## A wanted defect formation energy sought among point defects in crystals that contain molybdenum

Which of 10 point defects in crystals that contain molybdenum has a defect formation energy of 2.1 eV, within 0.2 eV, is determined with r2SCAN in VASP, the defect formation energy being calculated for one candidate at a time.

Values of the maximum shift of a host atom, obtained in earlier calculations, are given for each candidate in the following table.

| candidate | crystal structure | defect | max. shift of a host atom (Å) |
|---|---|---|---|
| W4MoC5 | Cm | C vacancy (site 4 of 5), cell of 29 atoms | 0.05 |
| W2MoSi6 | C222 | W vacancy, cell of 35 atoms | 0.13 |
| TiNbMoSi6 | P2 | Nb-on-Ti antisite, cell of 36 atoms | 0.03 |
| Al10WMo | P312 | Al vacancy (site 3 of 5), cell of 35 atoms | 0.13 |
| TaMoCN | P-6m2 | C vacancy, cell of 31 atoms | 0.14 |
| MoSi4C5 | P3m1 | C-on-Si antisite (site 2 of 4), cell of 40 atoms | 0.20 |
| Ti4MoN5 | C2/m | N vacancy (next to 2 Mo and 4 Ti), cell of 29 atoms | 0.18 |
| TaWMoP3 | P3m1 | Ta interstitial, cell of 25 atoms | 2.55 |
| WMo3 | P4/mmm | W-on-Mo antisite (next to 4 Mo and 4 W), cell of 32 atoms | 0.00 |
| HfTiMo2N2 | Pm | Mo-on-Hf antisite, cell of 24 atoms | 0.06 |

It is known from earlier results for point defects in crystals that contain molybdenum that the defect formation energy is mostly higher when the maximum shift of a host atom is larger. The search is directed accordingly. For the C-on-Si antisite in MoSi4C5, taken first, the defect formation energy is found to be 4.3 eV. Since the target has been exceeded, the W-on-Mo antisite in WMo3 is chosen for its smaller maximum shift of a host atom of 0.00 Å, and it gives 0.0 eV. The value lies below the target. The next candidate, the N vacancy in Ti4MoN5, has a larger maximum shift of a host atom (0.18 Å) and yields 2.0 eV. With this result, the search is concluded. This crystal meets the target.